Among 10 crystals of two elements, I looked for one with a transverse speed of sound of 3.84 km/s, within 0.10 km/s, calculating the transverse speed of sound with optB88-vdW in CP2K 2026.2 for one candidate at a time.

For all candidates the mean atomic mass was already available, as follows:

| candidate | structure | mean atomic mass (u) |
|---|---|---|
| HfN | rock salt | 96 |
| TaP | WC type | 106 |
| HfZn | CsCl type | 122 |
| OsO3 | ReO3 type | 60 |
| SiGe | Cm | 50 |
| AuSi | NiAs type | 113 |
| PdTe | zinc blende | 117 |
| SiGe | wurtzite | 50 |
| PtP2 | Pa-3 | 86 |
| SiC | zinc blende | 20 |

For crystals of two elements, earlier results indicate that the transverse speed of sound is mostly lower where the mean atomic mass is higher. The choice of candidates followed this.

1. For HfN, the first candidate, the result was 3.35 km/s.
2. This value is too low. A lower mean atomic mass was called for, so I chose PtP2, at 86 u, which gave 3.67 km/s.
3. Since this falls short of the target, I turned to a crystal with a lower mean atomic mass, namely SiGe (Cm) (50 u), and obtained 3.83 km/s.

At 3.83 km/s, SiGe (Cm) meets the target of 3.84 km/s, and no further runs were needed after three runs.